The question addressed here was at which pressure the elastic constant C33 of VB2 (P6/mmm) would equal 593.96 GPa to within 4.00 GPa. It was answered with PBEsol calculations in Quantum ESPRESSO 7.5. The grid of settings comprised 0, 5, 10 and 15 GPa only.

The search began at 0 GPa, where the value was 511.47 GPa.

The starting run was made at the end of the available range, and its value was too low. Only settings on one side were left, and 5 GPa was tried next. It gave 540.08 GPa.

The straight line through the previous two runs crossed the target at about 14.4 GPa. At 15 GPa, the setting nearest to this, the value was 595.41 GPa.

The result met the target of 593.96 GPa within the tolerance, so no further runs were made.